### Locating a crystal with a set density among crystals that contain mercury

Sought: one of 13 crystals that contain mercury with a density of 7.55 g/cm³, within 0.30 g/cm³. Candidates are calculated one at a time with PET-OMat-S in UPET 0.3.1. Each candidate is listed with its known mean atomic mass:

```
candidate      structure  mean atomic mass (u)
Ba2MgHgO4         P4/mmm                  70.4
HgPbTe2              R3m                 165.7
Zn3Hg5SeS7          P3m1                  93.9
Al3Ni12Hg         P4/mmm                  61.6
Ag2HgSnSe2S2        Fmm2                  94.6
ZrHg3         Cu3Au type                 173.2
Hg3Sb2             Pn-3m                 169.1
Cu2HgSnSe4         I-42m                  95.3
ZrHgIr4            F-43m                 176.8
MgHgTe2            I-42d                 120.0
ZnGaHgP2            P2/m                  79.5
HgPd3             I4/mmm                 130.0
Hg3Pb5Se4S4          R3m                 130.1
```

For crystals that contain mercury, earlier results link a higher mean atomic mass to a higher density in most cases. The choice follows this rule.

1. The first candidate is ZrHg3, with a density of 13.04 g/cm³.
2. The value lies above the target, so MgHgTe2 is chosen for its lower mean atomic mass, 120.0 u. It yields 5.59 g/cm³.
3. Following a linear estimate, the target should lie at a mean atomic mass of about 134.0 u. No remaining crystal is closer to this than Hg3Pb5Se4S4, at 130.1 u. Its result is 6.31 g/cm³.
4. The value lies below the target, so HgPbTe2 is chosen for its higher mean atomic mass, 165.7 u. It yields 6.46 g/cm³.
5. The value falls short of the target, so the next candidate has a higher mean atomic mass. Hg3Sb2, at 169.1 u, gives 8.61 g/cm³.

The search ended without a match. From the results and the search rule, the wanted crystal should have a mean atomic mass between 165.7 u and 169.1 u, but no untried candidate falls in that range. The closest result was that of Hg3Sb2, at 8.61 g/cm³.